The question here was which of the 12 crystals that contain cadmium reaches an effective electron mass of 0.59 mₑ to within 0.02 mₑ. I used PBE in VASP 6.6.1 and calculated the candidates one after the other.

I started from earlier calculations of the band gap, which I collected for all candidates in this table:

\begin{tabular}{lr}
\hline
candidate & band gap (eV) \\
\hline
MnCdTe2 (P-4m2) & 1.28 \\
ZnBe2Cd4HgSe8 (Cm) & 0.65 \\
TiCdSbN (P3m1) & 0.44 \\
Sc2CdO4 (I-4) & 2.75 \\
Mg3Zn4CdS8 (Pm) & 2.20 \\
BeCd2SeS2 (Imm2) & 1.20 \\
Zn3Cd2TeSe4 (Imm2) & 0.47 \\
Cd4PbSe5 (Imm2) & 1.18 \\
Cd3TeSeS (Cc) & 0.54 \\
Mg6Zn3CdO10 (Pm) & 2.29 \\
Ba2CdB6O12 (R-3) & 4.32 \\
Zn3CdTe4 (Amm2) & 0.79 \\
\hline
\end{tabular}

For crystals that contain cadmium, earlier results suggest that the effective electron mass is mostly larger when the band gap is larger. I used this rule to pick candidates.

1. I began the search with Zn3CdTe4 and obtained 0.07 mₑ.
2. The value was too low. I therefore picked Mg6Zn3CdO10, with a larger band gap of 2.29 eV, and got 0.28 mₑ.
3. Because the result was too low, I looked for a larger band gap and chose Ba2CdB6O12 at 4.32 eV. I got 0.59 mₑ.

This crystal is the one I was looking for, so the search ended there.